The task is to find, among 12 crystals that contain titanium, a crystal with a formation energy of -0.28 eV/atom, to within 0.04 eV/atom. Each candidate is calculated separately with BEEF-vdW in VASP. Below, the candidates are listed with their known mean atomic mass.

```
candidate     structure  mean atomic mass (u)
TiNi3        Cu3Au type                  56.0
Ti2Pd3MoGe3        Amm2                  81.0
Ti3Cu             Pm-3n                  51.8
TiTaAlC          P6_3mc                  67.0
TiAlWMo            P4mm                  88.7
TiNbSi4            F222                  42.2
TiZn2GeO6            R3                  34.7
TiV2Si6            C222                  35.4
TiCu2HgTe4        I-42m                 110.7
TiNb2Si6           C222                  44.7
Ti2MnCoSb2          R3m                  75.5
Ti2N          CdI2 type                  36.6
```

Earlier results for crystals that contain titanium show that those with a higher mean atomic mass mostly have a higher formation energy. This guides the choice of the next candidate.

We start with TiTaAlC and obtain a formation energy of -0.68 eV/atom. This is too low, so the next candidate has a higher mean atomic mass: TiAlWMo, with 88.7 u. It gives -0.19 eV/atom. A straight line through the last two results puts the target at a mean atomic mass of about 84.7 u. Of those left, Ti2Pd3MoGe3 comes nearest (81.0 u), and it gives -0.43 eV/atom. This search ends after three runs with no match for the target of -0.28 eV/atom. By the search rule, the mean atomic mass of the wanted crystal should lie between 81.0 u and 88.7 u. No candidate left on the list has a mean atomic mass there. The best result so far was that of TiAlWMo, at -0.19 eV/atom.